## Finding the biaxial strain in the (001) plane that gives ZrHfO4 (P-4m2) a chosen band gap

We seek the biaxial strain in the (001) plane at which ZrHfO4 (P-4m2) has a band gap of 3.906 eV, within 0.020 eV. The calculations use PBEsol in VASP 6.6.1. The available settings are 0, +0.5, +1 and +1.5 %. No others can be used.

We start at 0 %. The result is 4.224 eV. An extreme setting was tried first. The value there is too high. Only one direction is left open. Setting +0.5 % is run next. It yields 4.117 eV. Draw a straight line through the last two points. It meets the target near +1.49 %. At +1.5 %, the closest setting, we get 3.909 eV. This matches the target of 3.906 eV within the tolerance. The search ends after three runs.